### Finding the biaxial strain in the (0001) plane that gives IrRu3 (P3m1) its target density

This memo tracks a search: for IrRu3 (P3m1), what biaxial strain in the (0001) plane brings the density to 15.53 g/cm³ within 0.04 g/cm³? Each run uses PET-OMAD-S in UPET 0.3.1. For this study, runs are limited to -3.6, -2.4, -1.2 and 0 %, with nothing in between.

First up is 0 %, giving 15.25 g/cm³. So far the result is too low. We know that stretching a crystal usually lowers its density, so that points to -2.4 % as the next setting. It gives 15.78 g/cm³. A linear estimate from the last two points puts the target near -1.3 %, so we run the closest setting, -1.2 %, and get 15.51 g/cm³. The search ends here, since this is within the tolerance. Total: three runs.